**Setting the minimum direct gap of Mg6SbPN2 (P4/mmm) through the strain along [110] under uniaxial stress**

At what strain along [110] under uniaxial stress does the minimum direct gap of Mg6SbPN2 (P4/mmm) come to 1.23 eV, within 0.01 eV? The runs below, done with PBEsol in VASP 6.6.1, answer this. Keep in mind that we can run it at -3.6, -2.4, -1.2 and 0 %, and at no other setting.

The first setting tried was -2.4 %, and it gave 1.07 eV. This is below the target, but a single run doesn't show which way to move. A second run at -1.2 % gave 1.15 eV. A linear estimate from the last two runs gives about 0.0 %. The next run was therefore at 0 %, the nearest available setting, with a result of 1.23 eV. That meets the target within the tolerance, so there was no need to go further. In all, the search used three runs.

The runs described so far are listed below in the order they were made.

```json
[
  {"strain (%)": -2.4, "minimum direct gap (eV)": 1.07},
  {"strain (%)": -1.2, "minimum direct gap (eV)": 1.15},
  {"strain (%)": 0, "minimum direct gap (eV)": 1.23}
]
```